### Determination of the strain along [010] under uniaxial stress required for a target transverse strain in Al5Ga2InSb2As6 (Pm)

The transverse strain of Al5Ga2InSb2As6 (Pm) was calculated with GPAW 26.7.0 at the PBEsol level for several values of the strain along [010] under uniaxial stress, until a value of 0.27 % was reached within 0.05 %. No runs are possible at settings other than -2, -1, +1 and +2 %.

The first calculation, performed at -2 %, yielded 0.51 %. The value obtained so far was too high. Since a crystal that is stretched in one direction usually shrinks across it, the search moved to -1 %, which gave 0.26 %. The target of 0.27 % is thus met within the tolerance, and the search was concluded after two runs. Interpolation between the runs places a value of exactly 0.27 % at about -1.04 %.